Here we go through 9 crystals that contain niobium, calculating the formation energy of one at a time with PBE in SIESTA, until one reaches -2.3705 eV/atom within 0.0900 eV/atom. The known mean atomic mass of each candidate is given in the following table.

| candidate | mean atomic mass (u) |
|---|---|
| Nb2RuN3 (I4/mmm) | 54.82 |
| TaNbC (P3m1) | 95.29 |
| TaNbP2 (Imm2) | 83.95 |
| NbAl (WC type) | 59.94 |
| TaNbVMoO8 (Cmm2) | 45.73 |
| NaNbO3 (P4/mbm) | 32.78 |
| ZrNbO2 (P-6) | 54.03 |
| Nb3Au (Fm-3m) | 118.92 |
| NbRuO4 (I-4m2) | 43.00 |

In earlier results for crystals that contain niobium, a higher mean atomic mass usually came with a higher formation energy. The search makes use of this.

Our first choice is ZrNbO2, with a result of -2.1687 eV/atom.

We need a lower value, so we choose TaNbVMoO8 with its lower mean atomic mass of 45.73 u. It gives -2.3725 eV/atom.

This crystal meets the target of -2.3705 eV/atom, so the search stops after two runs.